Which of the 8 crystals of space group C2/m has a formation energy of −1.1929 eV/atom, within 0.0800 eV/atom, is found by calculating candidates in turn with PBEsol in VASP.

Known in advance for every candidate: the mean atomic mass.

```
candidate    mean atomic mass (u)
Pt2Te3Se                   141.99
Ba4Co2P3Cl3                 72.20
SiSnPb                     118.00
CrMoB8                      23.44
Mg2Sn3O8                    40.98
YGaInAs3                    83.04
Ni2Rh3Ru                    87.86
MgCr2NiO8                   26.25
```

The choice is guided by earlier results for crystals of space group C2/m: in these, a higher mean atomic mass mostly comes with a higher formation energy.

First candidate: Mg2Sn3O8, with −2.0316 eV/atom.

Since the value is below the target, we move to a higher mean atomic mass and take YGaInAs3, whose mean atomic mass is 83.04 u. The result is −0.4047 eV/atom.

A straight line through the last two results puts the target at a mean atomic mass of about 62.66 u. Of the remaining candidates, Ba4Co2P3Cl3 comes nearest (72.20 u). It gives −1.1496 eV/atom.

The tolerance is met, and the search ends with this crystal.